## Finding a crystal with a chosen minimum direct gap among crystals of three elements

Question: which of 12 crystals of three elements has a minimum direct gap of 2.61 eV, within 0.10 eV? The minimum direct gap is calculated one candidate at a time with HSE06 in the unnamed code.

Known formation energies of the candidates, from earlier calculations:

\begin{tabular}{lr}
\hline
candidate & formation energy (eV/atom) \\
\hline
BaSr3O4 (Pm-3m) & -2.67 \\
CsSrBr3 (Pnma) & -2.24 \\
Ga3In2N5 (R3m) & -0.22 \\
YNbO4 (I4\_1/a) & -3.31 \\
SnPb3O6 (R-3) & -1.08 \\
Ag2SeO4 (Fddd) & -0.49 \\
LiBF4 (Cmcm) & -3.10 \\
LaNbO4 (C2/c) & -3.27 \\
MgV2O6 (C2/m) & -2.54 \\
Mg6SeS5 (P-62m) & -1.53 \\
CsGeBr3 (Pnma) & -1.20 \\
MgMoO4 (I4\_1/a) & -2.21 \\
\hline
\end{tabular}

In earlier results for crystals of three elements, formation energy and minimum direct gap mostly move in opposite directions: a higher formation energy goes with a smaller minimum direct gap. The next candidate is chosen on that basis. Mg6SeS5 is calculated first and gives 4.23 eV. Too high, so a crystal with a higher formation energy is next: SnPb3O6 (formation energy -1.08 eV/atom). It gives 2.56 eV. This crystal is the one that was looked for, and the search ends.